This entry records a search among 10 crystals of 5 elements for one with an effective hole mass of 2.20 mₑ, within 0.09 mₑ. Candidates are calculated one after another with PBE, using GPAW. All structures used here had previously been relaxed with PBEsol.

The minimum direct gap of each candidate, known from earlier calculations, is listed below.

```
candidate	minimum direct gap (eV)
LuScTaNbO8 (P2)	3.7
CsLiTaNbO6 (R3m)	2.8
CaScBiTe2Se2 (P2/m)	0.8
MgHgSnSe2S2 (C2)	1.3
Al12BiSb2As3P6 (P1)	0.7
K4AgAuSbAs (Cm)	1.2
KPH2SO3 (Cm)	4.8
Cs2BaSnBr5Cl (Amm2)	2.0
ZrHfSiGeO8 (I-4m2)	5.0
HfTiSnPbO6 (F-43m)	2.1
```

In earlier results for crystals of 5 elements, those with a larger minimum direct gap have mostly had a larger effective hole mass. This trend, which holds for crystals of 5 elements, is used to guide the choice.

The first candidate is K4AgAuSbAs, with an effective hole mass of 1.44 mₑ.

Too low, so Cs2BaSnBr5Cl is chosen next for its larger minimum direct gap of 2.0 eV. Its result is 0.34 mₑ.

Cs2BaSnBr5Cl goes against the expected trend, moving the result away from the target. Other factors besides the minimum direct gap must matter. As the result is too low, the search moves to a larger minimum direct gap, choosing CsLiTaNbO6 (2.8 eV). This gives 1.68 mₑ.

As the result is too low, the search moves to a larger minimum direct gap, choosing KPH2SO3 (4.8 eV). This gives 7.19 mₑ.

The value is above the target. The next candidate has a smaller minimum direct gap: LuScTaNbO8, at 3.7 eV, which gives 2.21 mₑ.

With this result the crystal sought has been found, and the search ends.